At which strain along [1-100] under uniaxial stress does the volume per atom of Al4NiPt3 (R3) reach 13.849 Å³, within 0.007 Å³? Calculations with PBEsol in VASP 6.6.1 are used to answer this question. Within this study, a crystal can be computed at -1, 0, +1 and +2 % only.

An initial run is made at 0 %, and it gives 13.896 Å³.

It is well established that stretching a crystal usually gives it more volume. As the current result was too high, the setting -1 % was the sensible next choice, and it returned 13.849 Å³. That is close enough to the target of 13.849 Å³, so the search stops after two runs.